Among 12 crystals of four elements, we look for an effective hole mass of 0.70 mₑ, within 0.08 mₑ. Calculations with MGGAC in VASP 6.6.1 handle one candidate at a time. A separate method, HSE06, was used to relax the structures first.

The following table shows the band gap of each candidate. These values come from earlier calculations.

```
candidate             band gap (eV)
SrGe2PbO6 (R-3m)              0.825
MgGe2SeS2 (I4/mmm)            0.850
LiAl2AgTe4 (I-4)              2.973
AlGa2Ag3S6 (P31m)             1.947
Zn4SiGeO8 (I-4)               3.147
Mg5HgSe2S4 (P3m1)             2.273
Sc2GeSnO7 (Cm)                4.707
MgPb2SeS2 (I4/mmm)            1.632
Sc2AlInN4 (P4mm)              0.886
YSc2InN4 (P4mm)               1.033
MgSn2SeS2 (I4/mmm)            0.760
Mg2CdHg2Te5 (C222_1)          1.845
```

The choice of candidates draws on a trend seen in crystals of four elements. There, a larger band gap mostly goes with a larger effective hole mass.

1. The search opens with MgSn2SeS2. Its effective hole mass is 0.23 mₑ.
2. The result falls short. We turn to a crystal with a larger band gap: MgPb2SeS2, at 1.632 eV. Its result is 0.52 mₑ.
3. A linear estimate from the last two results points to a band gap near 2.173 eV. The closest remaining candidate is Mg5HgSe2S4, with 2.273 eV. Its result is 0.60 mₑ.
4. A straight line through the last two results puts the target at a band gap of about 3.074 eV. Of the candidates left, Zn4SiGeO8 comes nearest, at 3.147 eV. It gives 2.88 mₑ.
5. This is above the target. A candidate with a smaller band gap should help, and LiAl2AgTe4 has one, at 2.973 eV. Its result is 0.63 mₑ.

This crystal matches 0.70 mₑ closely enough. The search is over.